**Finding a crystal with a set band gap among crystals of space group R-3**

The goal is a band gap of 4.263 eV, to within 0.100 eV, among 11 crystals of space group R-3. Candidates are calculated one after another with HSE06@PBE in GPAW. Before the property calculations, each structure was relaxed with PBE. The mean atomic mass of each candidate, known beforehand, is listed below.

```
candidate  mean atomic mass (u)
Y2AlGaO6                  37.05
HfTeH2O6                  40.41
TaAg2AsO6                 56.76
AlGaS3                    38.58
ZnSiCl6                   38.27
SrSnB2O6                  32.39
Ba2TaBiO6                 76.06
Si5P6O25                  20.17
KTaO3                     53.61
RbAuC2N2                  55.75
Li6WO6                    24.73
```

Earlier results for crystals of space group R-3 show that those with a higher mean atomic mass mostly have a smaller band gap. This guides the choice of candidates.

Starting with Y2AlGaO6, the band gap comes out at 6.397 eV. Since that is too high, TaAg2AsO6, with a higher mean atomic mass of 56.76 u, is next. Result: 3.069 eV. From the last two results, a linear estimate puts the target near a mean atomic mass of 49.69 u. The next candidate is therefore KTaO3, with 53.61 u. It gives 6.432 eV. Too high, so next comes a crystal with a higher mean atomic mass: RbAuC2N2, at 55.75 u. It gives 4.249 eV. This is the crystal that was looked for. Total: four runs.